Which of these 13 crystals that contain silver has a minimum direct gap of 0.83 eV, within 0.10 eV? We find out by calculating one candidate after another with r2SCAN in VASP 6.6.1. Here is the formation energy of each candidate, known from earlier calculations:

```
candidate	formation energy (eV/atom)
NaAgBr2 (P3m1)	-1.2171
CsAg2Cl3 (Cmcm)	-1.1554
AgI (rock salt)	-0.3846
Rb5AgTe3 (P-62m)	-0.9519
Ag4WO4 (I4/mmm)	-0.7966
VAg3Se4 (I-43m)	-0.2504
CuAgI2 (I4/mcm)	0.0514
NaNb2AgO6 (R3)	-2.4625
SrAg2O2 (I4_1/amd)	-1.3127
YAgO2 (P6_3/mmc)	-2.5354
GaAgSe2 (I-42d)	-0.5404
InAgW2O8 (P2/c)	-1.9857
InAgSe2 (I-42d)	-0.5341
```

The choice is guided by earlier results for crystals that contain silver, in which a higher formation energy mostly meant a smaller minimum direct gap.

1. Starting with CsAg2Cl3, we get a minimum direct gap of 2.81 eV.
2. Too high. So next a crystal with a higher formation energy: CuAgI2, whose formation energy is 0.0514 eV/atom. It gives 0.58 eV.
3. On a straight line through the last two points, the target needs a formation energy of roughly −0.0839 eV/atom. Nearest among those left: VAg3Se4, at −0.2504 eV/atom. It gives 0.18 eV.
4. VAg3Se4 moves us away from the target instead of toward it. The formation energy alone does not settle it. We go on searching. Since that is too low, we pick a crystal with a lower formation energy, namely Ag4WO4 at −0.7966 eV/atom. It gives 1.15 eV.
5. A linear estimate puts the required formation energy at about −0.6164 eV/atom. Among the remaining crystals GaAgSe2, at −0.5404 eV/atom, is nearest. Its result is 0.81 eV.

This crystal meets the condition, and the search ends here.